**Finding the strain along [110] under uniaxial stress that gives SiO2 (rutile) a chosen minimum direct gap**

Here is our question. At which strain along [110] under uniaxial stress does the minimum direct gap of SiO2 (rutile) reach 8.86 eV, within 0.02 eV? We answer it with GLLB-SC calculations in GPAW 26.7.0. The structures used here were not relaxed with the same method. They were relaxed beforehand with PBEsol. Only the following settings can be chosen for a run: -3.6, -2.4, -1.2 and 0 %.

We begin at 0 %. The first run gives 8.62 eV.

A result that is too low at the outermost setting leaves only one direction open. The subsequent run therefore used -1.2 %, for which the value was 8.74 eV.

Let us use a straight line through the last two results. It suggests about -2.4 %. The closest setting we can run is -2.4 %. The result there is 8.86 eV.

This result is within the tolerance. No more runs are needed.